Starting from 12 films with (111) faces, candidates were calculated one by one with PBEsol in Quantum ESPRESSO 7.5 to find one with a surface energy of 3.147 J/m², within 0.090 J/m². Earlier calculations had already given the mean nearest-neighbour distance for every candidate, as shown in the following table.

\begin{tabular}{lrrr}
\hline
candidate & crystal structure & film & mean nearest-neighbour distance (Å) \\
\hline
Zr(111) & fcc & 10.3 Å & 3.05 \\
Fe3Ni(111) & Cu3Au type & 8.0 Å & 2.47 \\
Cr(111) & bcc & 8.9 Å & 2.29 \\
AlCo3(111) & Cu3Au type & 6.1 Å & 2.45 \\
TiPt3(111) & Cu3Au type & 13.5 Å & 2.66 \\
Fe3Ge(111) & Cu3Au type & 6.2 Å & 2.49 \\
Cs2SnCl6(111) & Fm-3m & 11.9 Å & 2.70 \\
Cu(111) & fcc & 16.5 Å & 2.51 \\
Al(111) & fcc & 14.0 Å & 2.84 \\
La3Mg(111) & Cu3Au type & 8.7 Å & 3.48 \\
Au(111) & bcc & 5.6 Å & 2.64 \\
Co(111) & fcc & 8.0 Å & 2.39 \\
\hline
\end{tabular}

Candidates were chosen using a trend seen in earlier results for films with (111) faces, where a larger mean nearest-neighbour distance mostly came with a lower surface energy.

The first candidate was Cs2SnCl6(111), with a surface energy of 0.067 J/m². The value fell short of the target, so the search moved to a smaller mean nearest-neighbour distance, taking Cr(111) (2.29 Å). It gave 3.835 J/m². From the last two results, a straight line pointed to a mean nearest-neighbour distance of about 2.36 Å. The remaining crystal closest to this was Co(111), with 2.39 Å. Its result was 2.432 J/m². The search ended without a match. Based on the results obtained and the rule that guided the search, the wanted crystal was expected to have a mean nearest-neighbour distance between 2.29 Å and 2.39 Å, but none of the untried candidates fell in that range. The closest result was that of Cr(111), at 3.835 J/m².